### Biaxial strain in the (0001) plane needed for a given in-plane stress in Na2PdC2 (P-3m1)

The question here is at which biaxial strain in the (0001) plane the in-plane stress of Na2PdC2 (P-3m1) reaches 1.3 GPa, within 0.1 GPa. It is answered with PBEsol calculations in CP2K. For this question the available runs cover -2, -1, +1 and +2 % only.

At -1 %, the starting point, the calculation yields -0.6 GPa. The value so far is too low, and since more stretching needs more tensile stress, the next setting to try is +1 %, which gives 0.7 GPa. By a linear estimate from the last two runs, the target should lie near +1.9 %. Using the closest available setting, +2 %, gives 1.3 GPa. This meets the target of 1.3 GPa within the tolerance, and the search is complete.

Below, the same runs are set out one per row, following the order in which they were made.

```json
[
  {"strain (%)": -1, "in-plane stress (GPa)": -0.6},
  {"strain (%)": 1, "in-plane stress (GPa)": 0.7},
  {"strain (%)": 2, "in-plane stress (GPa)": 1.3}
]
```